The question is which of 10 crystals of the CsCl type has a Fermi velocity of 4.1 ×10⁵ m/s, within 0.4 ×10⁵ m/s. I calculated the Fermi velocity one candidate at a time with WC in Elk. Before these calculations, the geometries had already been relaxed with PBE.

The mean atomic mass is already known for every candidate, as listed below.

```
candidate  mean atomic mass (u)
LiAu                        102
VFe                          53
SnBi                        164
SrCd                        100
TiFe                         52
HgTe                        164
GaTe                         99
InTe                        121
GaCo                         64
InAg                        111
```

For crystals of the CsCl type, earlier results show that those with a higher mean atomic mass mostly have a higher Fermi velocity, so I used that to guide the choice.

I began with HgTe. Its Fermi velocity comes out at 7.5 ×10⁵ m/s.

Since the value is too high, the next choice is InTe, whose mean atomic mass is lower at 121 u. The result is 7.1 ×10⁵ m/s.

This is too high, so a crystal with a lower mean atomic mass is next: GaTe, with 99 u. It gives 8.6 ×10⁵ m/s.

That result for GaTe goes against the trend, so the mean atomic mass alone doesn't decide it. I continued from this point. With the value too high, the next candidate is TiFe, with a lower mean atomic mass (52 u). It yields 4.1 ×10⁵ m/s.

That matches 4.1 ×10⁵ m/s, so this is the crystal I was after, found in four runs.